# Which of the crystals that contain scandium has the minimum direct gap I need

I looked for a crystal among 12 crystals that contain scandium with a minimum direct gap of 1.2 eV, give or take 0.1 eV. Each candidate was calculated in turn with r2SCAN in VASP 6.6.1.

The mean nearest-neighbour distance of each candidate is already known from earlier calculations, and I list it in the table below.

| candidate | mean nearest-neighbour distance (Å) |
|---|---|
| Sc2AlGa2N5 (C2/m) | 2.0665 |
| Sc3GaN4 (P-6m2) | 2.1105 |
| YScN2 (P4/nmm) | 2.2562 |
| ScGa2InO6 (R3) | 1.9725 |
| Sc3Ge2N3O4 (I-4m2) | 1.9564 |
| ScGaIn2N4 (P3m1) | 2.0650 |
| Sc2BeP2S (P-6m2) | 2.3103 |
| Sc3Al2GaN6 (Amm2) | 1.9743 |
| LaMgScO4 (I4mm) | 1.9814 |
| YSc5N6 (C2/m) | 2.2554 |
| Y2ScInN4 (I-4m2) | 2.3259 |
| Sc2AlGaN4 (P2/m) | 2.1311 |

Among crystals that contain scandium, a larger mean nearest-neighbour distance has mostly gone with a smaller minimum direct gap in earlier results, so I let that guide which candidate to try. For Sc2BeP2S, the first one I calculated, the minimum direct gap is 1.5 eV. That is too high, so next is a crystal with a larger mean nearest-neighbour distance: Y2ScInN4, with 2.3259 Å. It gives 1.2 eV. That is close enough to 1.2 eV, so the search ends with this crystal.